This record addresses the following question: which of 15 crystals that contain iridium has a quasiparticle mass enhancement of 1.01, within 0.05? The quasiparticle mass enhancement is calculated for one candidate at a time with PBEsol+DMFT in w2dynamics 1.1.5 on the bands of Quantum ESPRESSO 7.5. Structural relaxation was carried out separately, with PBEsol, before the properties were computed. DMFT describes the paramagnet at 600 K. For reference, the maximum instantaneous d-shell moments of the candidates, taken from earlier calculations, are as follows.

| candidate | max. instantaneous moment of a d shell (μB) |
|---|---|
| MnIr3 (Cu3Au type) | 2.60 |
| Ni3Ag4Ir (R3m) | 1.03 |
| AlCoNiIr (Pmmm) | 1.57 |
| MnIr (P4/mmm) | 2.63 |
| MnFeIr6 (P4/mmm) | 2.35 |
| FeIr7 (Fm-3m) | 2.23 |
| Ni2Ir7 (P-31m) | 1.07 |
| BaTiGaIr (F-43m) | 1.69 |
| MnIr5 (Cmmm) | 2.60 |
| PtIrMo6 (Pm-3) | 1.77 |
| Mn3Ir (P6_3/mmc) | 2.07 |
| Mn3FeIr12 (Im-3m) | 2.51 |
| LiCuIr2O6 (R3) | 1.01 |
| Mn2Ir7 (P-31m) | 2.66 |
| Co3Ni2IrRu2 (Pmmm) | 1.65 |

Among crystals that contain iridium, a larger maximum instantaneous d-shell moment has mostly gone with a larger quasiparticle mass enhancement in earlier results, and the search uses this as a guide. Calculated first, Mn3Ir has a quasiparticle mass enhancement of 1.45. To bring the result down, a crystal with a smaller maximum instantaneous d-shell moment is chosen, namely Co3Ni2IrRu2 at 1.65 μB, and it yields 1.88. The result for Co3Ni2IrRu2 moved away from the target, contrary to the rule of thumb. The maximum instantaneous d-shell moment therefore does not determine the outcome alone. As the result exceeds the target, the next candidate should have a smaller maximum instantaneous d-shell moment. LiCuIr2O6, with 1.01 μB, yields 1.02. This crystal is the one that was sought, and the search ends here.